## A search among crystals of space group Cm for a prescribed density

The task is to identify which of 13 crystals of space group Cm has a density of 6.415 g/cm³, within 0.200 g/cm³. The density is calculated with PBEsol in VASP 6.6.1, one candidate at a time. As a basis for the selection, the table lists the previously known mean atomic mass of each candidate.

```json
[
  {"candidate": "In6PN5", "mean atomic mass (u)": 65.8},
  {"candidate": "Al3Ga2As2P3", "mean atomic mass (u)": 46.3},
  {"candidate": "Co2NiRuSi8", "mean atomic mass (u)": 41.9},
  {"candidate": "MgZn4CdO6", "mean atomic mass (u)": 41.2},
  {"candidate": "CoNiPt6Si8", "mean atomic mass (u)": 94.5},
  {"candidate": "Zn2Sn2Te3Se", "mean atomic mass (u)": 103.7},
  {"candidate": "MnFe2CoB2", "mean atomic mass (u)": 41.2},
  {"candidate": "Cd4HgTe2Se3", "mean atomic mass (u)": 114.2},
  {"candidate": "Zr7HfS4", "mean atomic mass (u)": 78.8},
  {"candidate": "NaLuC4", "mean atomic mass (u)": 41.0},
  {"candidate": "Ge4Se3S5", "mean atomic mass (u)": 57.3},
  {"candidate": "Al2In2AsN3", "mean atomic mass (u)": 50.1},
  {"candidate": "Mg3SeS2", "mean atomic mass (u)": 36.0}
]
```

Earlier results for crystals of space group Cm show that those with a higher mean atomic mass mostly have a higher density. This guides the choice of candidates.

Starting with Mg3SeS2, one obtains a density of 2.526 g/cm³.

Since the result is too low, the search moves to a higher mean atomic mass. The candidate Zr7HfS4, whose mean atomic mass is 78.8 u, gives 6.665 g/cm³.

The value is above the target. A lower mean atomic mass is therefore sought, and Ge4Se3S5 (57.3 u) is calculated next, giving 4.708 g/cm³.

This is too low, so a crystal with a higher mean atomic mass is taken next. The choice is In6PN5, with a mean atomic mass of 65.8 u, and it gives 6.474 g/cm³.

The search among the crystals is therefore complete, with this crystal meeting the target of 6.415 g/cm³.